Tuning the minimum optical phonon frequency of Mg3CdF8 (Cmmm) by biaxial strain in the (100) plane

At which biaxial strain in the (100) plane does the minimum optical phonon frequency of Mg3CdF8 (Cmmm) come to 82.50 cm⁻¹, to within 2.00 cm⁻¹? This question is addressed through PBEsol calculations carried out in VASP 6.6.1. It should be noted that results can be obtained only at -1.5, 0, +1.5 and +3 %.

The initial run was made at +1.5 % and produced 75.13 cm⁻¹. The value falls short of the target, but from one run it cannot be told which way to go. A second calculation at +3 % was carried out for this reason and yielded 83.10 cm⁻¹. The result is within the tolerance, so no further runs are required. An interpolation between the runs indicates that a value of exactly 82.50 cm⁻¹ corresponds to roughly +2.89 %.